Here's a search through 10 crystals that contain palladium for a maximum atomic spin moment of 2.8 μB (tolerance 0.1 μB). Each maximum atomic spin moment is a WC calculation in FLEUR MaX-R8.1, done one candidate at a time. For the geometries, I used structures that had already been relaxed with r2SCAN, a different method.

For each candidate, the density of states near the Fermi level is already available from earlier calculations:

```
candidate  structure  DOS within 0.2 eV of the Fermi level (states/eV per atom)
Mn2CoPd       P4/mmm                                                       0.55
Fe3Co2Pd       P-3m1                                                       1.11
MnCo5Pd2      I4/mmm                                                       1.08
FePd       CsCl type                                                       1.44
Fe3Pd3Pt2      P-4m2                                                       0.91
MnNiPdPt        P2/m                                                       0.77
Co5Pd          P-3m1                                                       1.12
Fe2PdPt5      I4/mmm                                                       1.13
FeCo2Pd       I4/mmm                                                       1.01
MnPd       CsCl type                                                       0.57
```

Looking at earlier results for crystals that contain palladium, those with a higher density of states near the Fermi level tend to have a smaller maximum atomic spin moment. I used that to pick candidates.

The first calculation is for Co5Pd. It gives 1.8 μB.

That's below the target. Next is MnPd, whose density of states near the Fermi level is lower at 0.57 states/eV per atom, and it gives 4.0 μB.

Drawing a straight line through the previous two points, the target should be near a density of states near the Fermi level of 0.87 states/eV per atom. The nearest remaining candidate is Fe3Pd3Pt2, at 0.91 states/eV per atom, which gives 3.1 μB.

From the last two results, a linear estimate gives a density of states near the Fermi level of about 1.02 states/eV per atom. Of the remaining crystals, FeCo2Pd is nearest with 1.01 states/eV per atom. Its result is 2.8 μB.

It's within the tolerance, so this is the one. Total: four runs.